12 crystals that contain tin. Looking for a maximum zone-centre phonon frequency without LO shift of 475 cm⁻¹ (within 20 cm⁻¹). One calculation per candidate, PBE in CP2K.

Each candidate already has a calculated bulk modulus. The values are below.

| candidate | structure | bulk modulus (GPa) |
|---|---|---|
| SiSn3C4 | P-43m | 136.1 |
| Ge3Sn3Pb4 | Imm2 | 33.3 |
| Si5GeSn2 | Pmm2 | 66.4 |
| Sn2SeS | R-3m | 50.5 |
| Ni3SnPbS2 | R-3m | 60.9 |
| Si4SnC5 | R3m | 185.1 |
| SnPbSeS | R3m | 41.5 |
| SiSn | Imm2 | 48.7 |
| MgCdSn2O6 | R3 | 123.7 |
| SnO2 | P4_2/mnm | 153.6 |
| SiGe4Sn | P3m1 | 56.8 |
| GeSn2C | P-4m2 | 65.5 |

Among crystals that contain tin, earlier results link a higher bulk modulus to a higher maximum zone-centre phonon frequency without LO shift in most cases. The choice follows this.

First candidate: SnPbSeS. Maximum zone-centre phonon frequency without LO shift: 182 cm⁻¹. Under target, so higher bulk modulus next. Candidate MgCdSn2O6, bulk modulus 123.7 GPa. Result: 569 cm⁻¹. Too high. Next comes Si5GeSn2, whose bulk modulus is lower at 66.4 GPa. Its result is 464 cm⁻¹. This is the crystal we were looking for. The search ends.